Goal: find the pressure at which the minimum optical phonon frequency of CsO2 (I4/mmm) reaches 125 cm⁻¹, within 3 cm⁻¹. Calculations with MACE-MPA-0 in MACE. Runs are possible only at 0, 2, 4 and 6 GPa.

At 0 GPa the result is 93 cm⁻¹. Starting at an end of the range gave a value that was too low. That leaves settings on one side only. The next run uses 4 GPa and gives 141 cm⁻¹.

The last two runs put the target at about 2.7 GPa on a straight line. The closest setting, 2 GPa, gives 125 cm⁻¹. The target is met within tolerance after three runs. No further runs.